To find the biaxial strain in the (0001) plane at which LaYAl2O6 (R32) attains a band gap of 6.723 eV, within 0.004 eV, we performed a series of HSE06@PBE calculations with GPAW. Prior to these calculations, the crystal structures were relaxed with PBEsol. Since runs are possible only at -0.8, 0, +0.8 and +1.6 %, the answer is restricted to these values.

Starting at 0 %, we obtain 6.687 eV.

The value is below the target, but a single point cannot reveal which way to move, so a further calculation at −0.8 % was performed. It gives 6.631 eV.

From a linear estimate through the previous two runs, the target should lie at about +0.51 %. The closest setting that can be used is +0.8 %, and it gives 6.706 eV.

Because the value moved towards the target but fell short, we went on to +1.6 %, where the calculation yields 6.721 eV.

This value lies within the tolerance, so the search was complete after four runs.

The following table reports each of these runs in turn, following the order in which they were performed.

```
strain (%)  band gap (eV)
0                   6.687
−0.8                6.631
0.8                 6.706
1.6                 6.721
```